Question: at which biaxial strain in the (010) plane does the minimum direct gap of ZnCdSi2O6 (Cm) reach 1.65 eV, within 0.02 eV? Calculations with PBEsol in GPAW answer it. Runs are possible only at -1.5, -0.75, 0, +0.75 and +1.5 %.

Starting at 0 % gives 1.40 eV. This is below the target. With a single run the direction is unclear, so +0.75 % is tried next: 1.28 eV. The linear estimate from the last two runs is about -1.56 %, so the next run is at -1.5 %, the nearest setting: 1.65 eV. With this result inside the tolerance, the search is complete.